The aim is to find the pressure at which the density of TiTaCN (R3m) reaches 10.24 g/cm³, within 0.01 g/cm³. Calculations with r2SCAN in VASP 6.6.1 are used to answer this. Only the settings 0, 2, 4 and 6 GPa were available for the runs.

The search begins at 4 GPa, with a result of 10.26 g/cm³.

At this point the result is too high. It is known that pressure raises the density. This points the search toward 2 GPa, where the value is 10.20 g/cm³.

Both neighbouring settings, 2 GPa and 4 GPa, miss the tolerance, although the target of 10.24 g/cm³ lies between their results. The search therefore reports 4 GPa as the closest, with 10.26 g/cm³. Interpolating linearly between the two results gives an estimate of about 3.3 GPa.